## A target band gap among crystals that contain cadmium

The task is to find, among 10 crystals that contain cadmium, a crystal whose band gap is 2.935 eV within 0.060 eV. The calculations use TASK in GPAW 26.7.0. They are done one candidate at a time. The atomic positions and cells had already been relaxed with r2SCAN.

The mean atomic mass is available for all candidates:

```
candidate            mean atomic mass (u)
MgCdGeSnO6 (R3)                      42.4
Zn3CdSe4 (Pmm2)                      78.1
Zn3CdTe4 (Pmm2)                     102.4
Cd4Te3Se (P-4m2)                    113.9
Cd2Pb2Te3Se (P3m1)                  137.6
BeCdSeS (Pmm2)                       58.1
In2CdSnAs2P2 (Fmm2)                  84.1
MnCdSe2 (Cm)                         81.3
Cd4Te3Se (Amm2)                     113.9
Zn3CdS4 (Pmm2)                       54.6
```

The trend holds within crystals that contain cadmium. Earlier results link a higher mean atomic mass to a smaller band gap in most cases. So the mean atomic mass guides the choice.

The search begins with Zn3CdS4, which gives 3.305 eV. The result is too high. Zn3CdSe4 has a higher mean atomic mass, namely 78.1 u. It comes out at 2.484 eV. Drawing a straight line through the last two results gives about 65.2 u for the mean atomic mass. Of those left, BeCdSeS (58.1 u) is nearest: 2.970 eV. The target was 2.935 eV. This crystal meets it, so the search stops here.